### Which biaxial strain in its plane gives PbSe (single layer) the wanted minimum direct gap

The question was at which biaxial strain in its plane the minimum direct gap of PbSe (single layer) reached 1.82 eV, within 0.01 eV. We answered it with HSE06 calculations in VASP. A prior relaxation with PBEsol supplied the crystal structures. We could run the calculations at -2, -1, 0, +1 and +2 % and at no other settings.

At 0 %, the first run gave 1.68 eV. The value lay below the target. One run could not tell us which way to move. At -1 %, we got 1.61 eV. The linear estimate from the last two runs was about +2.0 %. The nearest setting we could use was +2 %. There the value was 1.82 eV. That met the tolerance. The search was over after three runs.